I search 10 crystals that contain platinum for a shear modulus of 95 GPa, within 2 GPa, calculating each candidate in turn with MACE-MPA-0 in MACE 0.3.16.

I list below the known volume per atom of the candidates, as obtained in earlier calculations.

| candidate | structure | volume per atom (Å³) |
|---|---|---|
| Al3NiPt4 | P3m1 | 14.601 |
| Fe2Co3Pt3 | P4mm | 13.262 |
| CoNiPtSi6 | P3m1 | 14.239 |
| Mn2Ni3Pt3 | P4mm | 13.515 |
| V7Pt | Im-3m | 13.574 |
| CoPt | Pmma | 13.472 |
| Al2CoPt2 | Imm2 | 14.045 |
| Al8Cu2PtIr | C222 | 15.475 |
| PdPtSiGe | P2_1 | 15.768 |
| NiAgPt2 | P4/mmm | 14.964 |

Earlier results for crystals that contain platinum show that those with a larger volume per atom mostly have a smaller value of shear modulus. I use this to choose the next candidate. The first candidate is NiAgPt2, with a shear modulus of 61 GPa. Too low, so I move to a smaller volume per atom and pick CoPt (13.472 Å³). The result is 90 GPa. The result is below the target. Next is Fe2Co3Pt3, with a smaller volume per atom of 13.262 Å³, which gives 94 GPa. With this crystal the search is complete after three runs.